Picking a crystal by its effective hole mass: a look at crystals of two elements

Here the goal is an effective hole mass of 0.496 mₑ, to within 0.030 mₑ, and the candidates are 12 crystals of two elements. Using LDA in CP2K, we calculate them one at a time. The table below collects the band gap of each candidate, taken from earlier calculations.

```json
[
  {"candidate": "SiGe9", "structure": "R3m", "band gap (eV)": 0.412},
  {"candidate": "CdS", "structure": "zinc blende", "band gap (eV)": 0.860},
  {"candidate": "InF", "structure": "rock salt", "band gap (eV)": 0.510},
  {"candidate": "SiGe2", "structure": "Imm2", "band gap (eV)": 0.481},
  {"candidate": "MnI2", "structure": "C2/m", "band gap (eV)": 1.175},
  {"candidate": "NaBr", "structure": "rock salt", "band gap (eV)": 4.064},
  {"candidate": "BN", "structure": "R3m", "band gap (eV)": 4.018},
  {"candidate": "InI", "structure": "Cmcm", "band gap (eV)": 0.811},
  {"candidate": "Si11Ge", "structure": "P-4m2", "band gap (eV)": 0.461},
  {"candidate": "SiGe", "structure": "P-6m2", "band gap (eV)": 0.330},
  {"candidate": "BAs", "structure": "zinc blende", "band gap (eV)": 1.201},
  {"candidate": "BSb", "structure": "zinc blende", "band gap (eV)": 0.756}
]
```

Previous results give us a rule of thumb for crystals of two elements. When their band gap is larger, their effective hole mass is mostly larger too, and this guides the choice.

1. First up is MnI2, and its effective hole mass is 0.621 mₑ.
2. The result is above the target, so we turn to a crystal with a smaller band gap, namely InF (0.510 eV), which gives 0.135 mₑ.
3. On a straight line through the last two results, the target falls at a band gap of about 1.004 eV. So we try CdS, the closest one left at 0.860 eV, and get 0.233 mₑ.

So the search closes without a find. To reach the target of 0.496 mₑ, the guiding rule and the numbers gathered so far call for a band gap between 0.860 eV and 1.175 eV. None of the candidates left to try sits there, and the nearest value we saw was 0.621 mₑ, for MnI2.